### Identifying a crystal with a prescribed bulk modulus among crystals of space group P-3m1

Which of 14 crystals of space group P-3m1 has a bulk modulus of 230 GPa, within a tolerance of 7 GPa? To answer this, the bulk modulus of individual candidates is calculated in turn with PET-OMat-S in UPET. Previous calculations have established the mean nearest-neighbour distance of each candidate. The table below presents these values.

| candidate | mean nearest-neighbour distance (Å) |
|---|---|
| CuPtSn2 | 2.69 |
| Ge3SeS2 | 2.74 |
| Mn3In2Co6Sb | 2.56 |
| CrMo5N6 | 2.15 |
| GeSn2Te2Se | 3.03 |
| Mn3CdTe4 | 2.89 |
| Mn3Al2Co6Sb | 2.45 |
| Co6Pd | 2.47 |
| ZnNiSn2 | 2.59 |
| Cu5AuSn6 | 2.65 |
| Ca3SeS2 | 2.89 |
| Zr3CN2 | 2.30 |
| TiCrSb2 | 2.75 |
| Mn3Ga2Co6Sb | 2.46 |

Among crystals of space group P-3m1, a larger mean nearest-neighbour distance has generally been found to accompany a lower bulk modulus in earlier results. The selection of candidates is guided accordingly.

As the first candidate, CrMo5N6 is calculated, yielding a bulk modulus of 316 GPa. This value is too high, so a crystal with a larger mean nearest-neighbour distance is considered next: Mn3Ga2Co6Sb, whose mean nearest-neighbour distance is 2.46 Å. It gives 183 GPa. Drawing a straight line through the two most recent results, the target corresponds to a mean nearest-neighbour distance of roughly 2.35 Å. Among the candidates left, Zr3CN2, with 2.30 Å, lies closest, and its calculation gives 225 GPa. With this result, the crystal sought has been found, the target of 230 GPa having been met after three runs.